Among 10 crystals of four elements, which one has a heat capacity at 300 K of 20.80 J/(K·mol of atoms), within 0.20 J/(K·mol of atoms)? PBEsol calculations in VASP 6.6.1 are run for one candidate at a time.

From earlier calculations, the candidates have the following values of volume per atom.

```
candidate,structure,volume per atom (Å³)
ZnHgTeS,R3m,26.522
Hf2NbCN2,I4mm,11.326
Mg4Cu4Sn3Sb,P-43m,19.391
Cs2LiBiCl6,Fm-3m,28.844
InBPN,P3m1,13.709
Ba2ZnWO6,Fm-3m,13.237
K4Mg4SbP3,I4mm,26.353
ScAlGaN3,P3m1,9.653
KNa3Mg4Sb4,I4mm,28.209
Ba2ZnMoO6,Fm-3m,13.246
```

For crystals of four elements, volume per atom and heat capacity at 300 K mostly rise together: a larger volume per atom, a higher heat capacity at 300 K. This guides which candidate comes next.

Starting with ZnHgTeS gives a heat capacity at 300 K of 23.85 J/(K·mol of atoms).

Too high, so the search moves to a smaller volume per atom. Mg4Cu4Sn3Sb has 19.391 Å³ and gives 24.37 J/(K·mol of atoms).

For Mg4Cu4Sn3Sb, the value moved the wrong way. The volume per atom is not the only factor. The search goes on. To bring the value down, a crystal with a smaller volume per atom is chosen: ScAlGaN3, at 9.653 Å³. It gives 18.91 J/(K·mol of atoms).

A linear estimate from the last two results gives a volume per atom of about 13.024 Å³. The nearest candidate left is Ba2ZnWO6 (13.237 Å³). Result: 20.84 J/(K·mol of atoms).

This is the crystal searched for. The search ends.